Of 10 films that contain sulfur, I want the one whose electron affinity is 3.1 eV, within 0.1 eV. Calculations with HSE06 in VASP 6.6.1 are done for one candidate at a time. Before these calculations, all structures were relaxed with PBE. Earlier calculations provide the band gap for all candidates, listed here.

| candidate | crystal structure | film | band gap (eV) |
|---|---|---|---|
| Cd2SeS(11-20) | R3m | 4.3 Å | 2.9 |
| Pb5Se4S(100) | Immm | 8.7 Å | 1.7 |
| ZnS(11-20) | R3m | 7.7 Å | 3.8 |
| CdZnS2(10-10) | P6_3mc | 6.9 Å | 2.5 |
| CsGaS2(001) | C2/c | 11.0 Å | 3.7 |
| CdS(10-10) | P6_3mc | 3.6 Å | 2.9 |
| Al2CS(11-20) | R3m | 8.6 Å | 1.3 |
| Ge3TeSeS(010) | Cm | 6.0 Å | 1.3 |
| Hg3TeSeS(11-20) | P3m1 | 4.5 Å | 1.9 |
| ZnBe3Te2S2(11-20) | R3m | 5.8 Å | 2.4 |

The choice is guided by earlier results for films that contain sulfur. In these, crystals with a larger band gap mostly have a smaller electron affinity. First candidate: CdZnS2(10-10), with an electron affinity of 3.9 eV. Above target. The next choice is ZnS(11-20), with a larger band gap of 3.8 eV, giving 3.1 eV. The search is complete after two runs, since this crystal is the one that was looked for.